This section looks for the biaxial strain in the (001) plane at which K3TaNb2O9 (Cm) has a minimum direct gap of 2.50 eV. A deviation of 0.02 eV is allowed. The calculations use PBEsol in VASP 6.6.1. We were limited to runs at 0, +1, +2 and +3 %.

At 0 %, the first run gives 2.32 eV.
The first result, taken at the outermost setting, was under the target. The search can only move one way from there, so +2 % followed, giving 2.51 eV.
This result is within the tolerance of the target. The search ends here.